TaMo3Se8 (P-6m2): vary biaxial strain in the (0001) plane until the in-plane stress is 1.864 GPa (tolerance 0.300 GPa). Calculated with PBE+D3(BJ) using VASP 6.6.1. Runs are available only at -1.6, -0.8, +0.8 and +1.6 %.

The first calculation, at +1.6 %, gives 3.279 GPa.

Value so far is too high. Since more stretching needs more tensile stress, the next setting is -0.8 %, which gives -1.768 GPa.

Estimate by straight line: +0.93 %. Next run at +0.8 %: 1.681 GPa.

The result is close enough to 1.864 GPa. Search ends.